# Looking for the biaxial strain in the (010) plane that gives TiO2 (C2/m) the wanted mean nearest-neighbour distance

Goal for TiO2 (C2/m): find the biaxial strain in the (010) plane at which its mean nearest-neighbour distance reaches 1.893 Å, within 0.001 Å. We calculate this with Buckingham in LAMMPS. The available settings are limited to -1.2, 0, +1.2 and +2.4 %, and the answer must be sought among these.

Starting point 0 %, result 1.885 Å. The value so far is too low. Since stretching a crystal usually moves its atoms apart, the next run uses +2.4 %, which gives 1.901 Å. The linear estimate says about +1.2 %. We ran the nearest available setting, +1.2 %, and got 1.893 Å. This falls within the tolerance of the target, and the search ends after three runs.

For the record, every run described so far is listed below in the order it was done.

| strain (%) | mean nearest-neighbour distance (Å) |
|---|---|
| 0 | 1.885 |
| 2.4 | 1.901 |
| 1.2 | 1.893 |